Finding the share of Sb replaced by Bi at which MnCoSb4 (P2/m) reaches a target lattice parameter c

We wanted to find the share of Sb replaced by Bi at which the lattice parameter c of MnCoSb4 (P2/m) came to 6.6784 Å, within 0.0200 Å, and answered this with PBE calculations in VASP 6.6.1. Calculations were limited to the settings 0, 25, 50, 75 and 100 %.

The search started with a run at 100 %, which gave 6.8712 Å. With the first run at the end of the available range and its result too high, every remaining candidate lay on one side. We took 50 % next and obtained 6.7192 Å. A straight line through the last two runs reached the target at about 37 %. The nearest available setting was 25 %, which gave 6.6128 Å. Between 25 % and 50 % there were no further settings to try. The target, 6.6784 Å, lay between their results, and both missed it by more than the tolerance. The closest result was 6.7192 Å, from 50 %. A linear interpolation reached the target at about 40 %.

The runs, in the order in which they were made, were as follows.

\begin{tabular}{lr}
\hline
share replaced (\%) & c (Å) \\
\hline
100 & 6.8712 \\
50 & 6.7192 \\
25 & 6.6128 \\
\hline
\end{tabular}